### Finding the pressure that gives BaS (rock salt) a target volume per atom

For BaS (rock salt), I need the pressure that brings the volume per atom to 32.65 Å³, within 0.06 Å³. The runs use PBE in Quantum ESPRESSO. The available settings are 0, 0.5, 1 and 1.5 GPa, and nothing in between.

First run, at 1.5 GPa: 32.28 Å³. So far the result is too low. I know that pressure lowers the volume per atom. That points to 0.5 GPa, and there I got 32.99 Å³. The last two points, joined by a straight line, put the target near 0.98 GPa. Closest available: 1 GPa. It gives 32.63 Å³. This result is within the tolerance, so no further runs are needed.